Searching among selenium-doped crystals for a wanted change in volume per atom

The task is to pick, from 13 selenium-doped crystals, the one whose change in volume per atom is 4.76 % within 0.20 %. We work through the candidates one by one, using r2SCAN in the unnamed code.

Before we start, it helps to look at the distance to the site's neighbours of each candidate, which is known from earlier calculations.

| candidate | crystal structure | defect | mean distance to neighbours (Å) |
|---|---|---|---|
| BN | wurtzite | Se-doped, cell of 48 atoms | 1.978 |
| Hf3TiC2N2 | P4mm | Se-doped, cell of 32 atoms | 2.513 |
| Cu2AgPS4 | Pmn2_1 | Se-doped, cell of 32 atoms | 2.419 |
| BaPtP | P2_13 | Se-doped, cell of 48 atoms | 2.627 |
| BaN2 | C2/c | Se-doped, cell of 24 atoms | 1.825 |
| ZnS | zinc blende | Se-doped, cell of 32 atoms | 2.427 |
| MgS | rock salt | Se-doped, cell of 54 atoms | 2.662 |
| Pd4S | P-42_1c | Se-doped, cell of 40 atoms | 2.485 |
| LaCuO2 | R-3m | Se-doped, cell of 32 atoms | 2.085 |
| Ta6C2N | P312 | Se-doped, cell of 27 atoms | 2.406 |
| CaLa2S4 | I-42d | Se-doped, cell of 28 atoms | 3.165 |
| Mg2SiO4 | spinel | Se-doped, cell of 28 atoms | 2.126 |
| Zr2CN | R-3m | Se-doped, cell of 28 atoms | 2.556 |

When we look at earlier results for selenium-doped crystals, a larger distance to the site's neighbours tends to go with a smaller change in volume per atom. That gives us a sensible way to choose.

Starting with Se-doped CaLa2S4, we get a change in volume per atom of 0.84 %. Since the value falls short, we look for a smaller distance to the site's neighbours. Se-doped BaPtP has 2.627 Å, and its result is 0.91 %. Too low. The next candidate should have a smaller distance to the site's neighbours, so we take Se-doped LaCuO2, at 2.085 Å, and get 3.85 %. From a linear estimate through the last two points, the target lay near a distance to the site's neighbours of 1.917 Å. The nearest candidate left was Se-doped BN, with 1.978 Å. Its result was 5.46 %. The search is now finished, and it has not found the crystal we were after. From the rule behind the search and the values computed so far, the distance to the site's neighbours should fall between 1.978 Å and 2.085 Å. Checking the remaining candidates shows that none of them is in this range. The nearest result came from Se-doped BN, at 5.46 %.